At which share of Mg replaced by Zn does the density of Mg2Si (antifluorite) come to 3.1 g/cm³, within 0.1 g/cm³? This is determined with HSE06 in the unnamed code. No settings other than 0, 25, 50, 87.5 and 100 % were considered in the runs.

Starting at 50 %, a value of 3.4 g/cm³ is obtained. This is too high, and the direction of the required change is not known from one run, so a second run is made at 0 %. It gives 2.0 g/cm³.

The target lies between the results at 0 % and 50 %, so 25 %, which lies between them, is tried next. It gives 2.7 g/cm³. The results for the neighbouring settings 25 % and 50 % bracket the target of 3.1 g/cm³, and no setting in between is available. Neither is within the tolerance. 50 % is closest, with 3.4 g/cm³. By linear interpolation the target corresponds to about 39 %.

Each run described above is listed in the table, in order of execution.

```
share replaced (%)  density (g/cm³)
50                              3.4
0                               2.0
25                              2.7
```